Target: volume per atom of Ca3SbN (Pm-3m) equal to 21.832 Å³ ± 0.070 Å³, varying the pressure. Method: AM05, run in VASP 6.6.1. Only the settings 0, 1.5, 3 and 4.5 GPa can be computed.

Run 1: at 0 GPa, result 22.349 Å³. The setting 1.5 GPa is chosen next, since the value so far is too high and pressure lowers the volume per atom. The calculation at 1.5 GPa gives 21.829 Å³. The deviation from 21.832 Å³ is within the tolerance. The search is complete after two runs. An interpolation between the runs puts the setting that gives exactly 21.832 Å³ near 1.49 GPa.